Volume per atom of YAl2N3 (Cmc2_1) against share of Al replaced by Ga, aiming for a target value

Runs with PET-OMat-S in UPET 0.3.1 are used to pin down the share of Al replaced by Ga at which the volume per atom of YAl2N3 (Cmc2_1) equals 12.626 Å³, to within 0.050 Å³. The set-up allows 0, 25, 50, 75 and 100 % only, so any answer has to come from one of these.

Starting at 100 %, the result is 13.539 Å³.

Value too high on the first run, at the limit of the range. With only one side left to try, 50 % is the obvious next step. It returns 13.068 Å³.

Drawing a straight line through the last two points puts the target near 3 %. We run the nearest available setting, 0 %, and get 12.618 Å³.

Inside the tolerance, so no further runs are needed. Three runs in all.